# Tuning the Drude plasma energy of TiN (rock salt) by strain along [110] under uniaxial stress

At which strain along [110] under uniaxial stress does TiN (rock salt) have a Drude plasma energy of 7.690 eV? Tolerance 0.004 eV. Runs use PBE in VASP 6.6.1. Settings are limited to -3.6, -2.4, -1.2 and 0 %. Other values cannot be run.

First calculation at −1.2 % gives 7.637 eV. Value too low so far. Direction unknown, so tried 0 %. Got 7.624 eV. Wrong direction. Next: −2.4 %, on the other side. It gives 7.691 eV. That is within the tolerance. We stop here. Interpolated: 7.690 eV exactly at about −2.38 %.